Aim: find the biaxial strain in its plane at which the electron affinity of CdPSe3 (single layer) reaches 4.4 eV, within 0.1 eV. Calculations with HSE06@PBE in GPAW answer this. Before these calculations, the structures had been relaxed with PBEsol. Only the settings 0, +1, +2 and +4 % can be computed.

At 0 %, the first run gives 3.7 eV. The first run used a setting at one end of the range. Its value was too low. Only settings on one side remain. The next run uses +1 %. It gives 3.9 eV. The last two runs define a straight line. It meets the target near +3.5 %. The closest setting is +4 %, which gives 4.4 eV. This lies within the tolerance. The search is complete after three runs.